**Search among crystals of space group I-4 for a target band gap**

Sought is the crystal among 14 crystals of space group I-4 with a band gap of 2.542 eV, within 0.200 eV. The band gap is calculated one candidate at a time with PBEsol in VASP 6.6.1. Earlier calculations give the following values of mean nearest-neighbour distance for the candidates.

| candidate | mean nearest-neighbour distance (Å) |
|---|---|
| ZnCuAgSiS4 | 2.232 |
| Li2CuPS4 | 2.180 |
| NaAl2AgTe4 | 2.688 |
| BaCaZrHfO6 | 2.178 |
| ScAl2InN4 | 1.958 |
| Li3AgH8N4 | 1.309 |
| BaCaW2O8 | 1.929 |
| ScTlAg2S4 | 2.473 |
| MgIn2GeN4 | 1.974 |
| Li2GaInTe4 | 2.672 |
| InCdSbS4 | 2.511 |
| Au2SnPbTe4 | 2.777 |
| YScGa2N4 | 2.019 |
| In2AgAuS4 | 2.483 |

The choice is guided by a trend seen in earlier results for crystals of space group I-4: as the mean nearest-neighbour distance rises, the band gap mostly falls.

First, MgIn2GeN4 is calculated. Its band gap is 0.866 eV. Too low. A smaller mean nearest-neighbour distance is chosen next, that of BaCaW2O8 (1.929 Å), which yields 4.153 eV. This is too high, so a crystal with a larger mean nearest-neighbour distance is taken next: ScAl2InN4, with 1.958 Å. It gives 2.536 eV. This matches 2.542 eV within the tolerance, so the search is concluded with this crystal.